For Li6MgCl8 (Fm-3m), the biaxial strain in the (110) plane is sought at which the mean nearest-neighbour distance equals 2.4880 Å to within 0.0020 Å. The runs use PET-OMAD-S in UPET. Calculations can be done at -2.25, -1.5, -0.75 and 0 % and at no other setting.

At −2.25 %, the first run gives 2.4759 Å. It is known that stretching a crystal usually moves its atoms apart. With the current value too low, the search continues at −0.75 %, which yields 2.5006 Å.

A straight line through the last two runs reaches the target at about −1.52 %. The nearest setting available is −1.5 %, which gives 2.4882 Å. This is within the tolerance, and the search ends.